**Selecting among crystals that contain lanthanum by formation energy**

The question to be answered is which of 15 crystals that contain lanthanum has a formation energy of -0.64 eV/atom, within 0.10 eV/atom. The formation energy is calculated for one candidate at a time with LDA in VASP. The following values of the volume per atom are available from earlier calculations.

\begin{tabular}{lrr}
\hline
candidate & structure & volume per atom (Å³) \\
\hline
LaYSc2O6 & Cm & 12.661 \\
NaLaI4 & Pmc2\_1 & 36.749 \\
La2TiNbO7 & Ama2 & 12.841 \\
LaY3 & Cu3Au type & 30.421 \\
La3Al & Cu3Au type & 28.204 \\
LiLaSn2O6 & Pmm2 & 12.953 \\
KLaHf2O6 & P4/mmm & 13.273 \\
La2AlBiO6 & P4/mmm & 13.419 \\
LaAgI4 & Pmc2\_1 & 37.019 \\
SrLaAuSi3 & Amm2 & 21.915 \\
LaSn3 & Cu3Au type & 25.930 \\
LaCe2Ir9 & R3m & 17.509 \\
Sr2LaNbO6 & Amm2 & 16.719 \\
La3YO6 & Pm & 14.907 \\
LaAlGe & I4\_1md & 22.305 \\
\hline
\end{tabular}

For crystals that contain lanthanum, earlier results indicate that the formation energy is mostly higher where the volume per atom is larger. This trend is used in choosing the next candidate.

1. For LaYSc2O6, taken first, the formation energy comes out as -3.85 eV/atom.
2. A value below the target calls for a crystal with a larger volume per atom. The choice falls on La3Al (28.204 Å³), which yields -0.20 eV/atom.
3. The linear estimate from the last two results is a volume per atom of about 26.330 Å³. Since LaSn3, at 25.930 Å³, is the closest candidate remaining, it is calculated next, giving -0.65 eV/atom.

This result is within the tolerance of the target, so the search among the crystals is complete.